We look among 9 crystals of space group Pnnm for one with a bulk modulus of 33.9 GPa, within 6.0 GPa. The bulk modulus is calculated for one candidate at a time, with PBEsol in VASP. For each candidate, the mean nearest-neighbour distance is known from earlier calculations. The values are as follows.

| candidate | mean nearest-neighbour distance (Å) |
|---|---|
| RuP2 | 2.27 |
| MgCl2 | 2.48 |
| CuSe2 | 2.42 |
| CoSe2 | 2.35 |
| FeS2 | 2.19 |
| InSe | 2.65 |
| CaBr2 | 2.87 |
| RuAs2 | 2.43 |
| RuSb2 | 2.61 |

Among crystals of space group Pnnm, those with a larger mean nearest-neighbour distance mostly have a lower bulk modulus, according to earlier results. The search uses this trend.

First, CuSe2: the bulk modulus is 80.4 GPa.

Too high, so a crystal with a larger mean nearest-neighbour distance is tried: RuSb2, at 2.61 Å, which gives 131.7 GPa.

Against expectation, RuSb2 moved the result away from the target. Mean nearest-neighbour distance is only part of the picture. The search continues. Since the value is too high, we try CaBr2. Its mean nearest-neighbour distance of 2.87 Å is larger. The result is 21.4 GPa.

Since the value is too low, we try InSe. Its mean nearest-neighbour distance of 2.65 Å is smaller. The result is 33.4 GPa.

The tolerance is met. The search is complete after four runs.